Target: a substitution energy of 7.71 eV, within 0.30 eV. Candidates: 12 lead-doped crystals. Each is calculated in turn with PBE in the unnamed code. Below is the distance to the site's neighbours for each candidate, as found in earlier calculations.

```
candidate  crystal structure                                                                defect  mean distance to neighbours (Å)
La5Sb3              P6_3/mcm                                            Pb-doped, cell of 32 atoms                            3.541
ZrTiInN                P-6m2                                            Pb-doped, cell of 32 atoms                            3.111
Zr7HfN8                 C2/m                                            Pb-doped, cell of 32 atoms                            2.488
Co2NiS4             I4_1/amd                                            Pb-doped, cell of 28 atoms                            2.619
Ti2TaVSi4               Pmm2                                            Pb-doped, cell of 32 atoms                            2.965
AlGa3P4                 Amm2                                            Pb-doped, cell of 32 atoms                            2.682
Zr3TiN4               P4/mmm  Pb-doped, +0.75% biaxial strain in the (001) plane, cell of 32 atoms                            2.446
GaInSbAs                Pmm2                                            Pb-doped, cell of 32 atoms                            2.900
Ga2InAs2P               P3m1                                            Pb-doped, cell of 24 atoms                            2.709
TiTaAl8                 P2/m                                            Pb-doped, cell of 40 atoms                            3.017
HfTi4N5                 R-3m                                            Pb-doped, cell of 40 atoms                            2.403
Bi3SbTe6                   –                                     Pb-doped, sheet, cell of 20 atoms                            3.224
```

Earlier results for lead-doped crystals show that those with a larger distance to the site's neighbours mostly have a lower substitution energy. This guides the choice of candidate.

The first candidate is Pb-doped TiTaAl8, with a substitution energy of 1.44 eV. Too low. Next comes Pb-doped HfTi4N5, with a smaller distance to the site's neighbours of 2.403 Å. Result: 7.81 eV. A match. Search finished after two runs.